Screening of crystals of three elements for a target minimum direct gap

Calculations with rSCAN in GPAW 26.7.0 are made, candidate by candidate, to find which of 15 crystals of three elements reaches a minimum direct gap of 2.767 eV within 0.100 eV. Structural relaxation had been carried out separately, with PBEsol, prior to these calculations.

For every candidate, the mean atomic mass is available in advance, as listed here.

```
candidate,structure,mean atomic mass (u)
Au4SO,P-43m,139
Ga3As2P,Imm2,65
InTlSe2,I4/mcm,119
Tl3AsS3,R3m,112
GaAlN2,P4/mmm,31
HfSi5N8,F-43m,31
Ga6SbAs5,Cm,76
MgBe3O4,Pm,14
GaInP2,R3m,62
AlGa2As3,Imm2,65
Zn4Te3S,P-43m,85
LaOF,P4/nmm,58
HfTiS4,P-4m2,59
Ru2SiGe,P2_1,76
Cd4Te3Se,P-4m2,114
```

Among crystals of three elements, a higher mean atomic mass has mostly gone with a smaller minimum direct gap in earlier results. The choice of candidate is guided by this.

The search starts with MgBe3O4, which gives 6.365 eV. As the last value lies above the target, Zn4Te3S, with a higher mean atomic mass of 85 u, follows. It yields 1.589 eV. As the last value lies below the target, HfTiS4, with a lower mean atomic mass of 59 u, follows. It yields 0.588 eV. For HfTiS4, the result departs from the target, against the expected tendency. This shows that more than the mean atomic mass is involved. The search proceeds. With the result too low, HfSi5N8 is calculated next, as its mean atomic mass of 31 u is lower. The value obtained is 4.008 eV. With the result too high, LaOF is calculated next, as its mean atomic mass of 58 u is higher. The value obtained is 2.815 eV. This result is close enough to 2.767 eV, and the crystal is taken as the one sought. In total, five runs were made.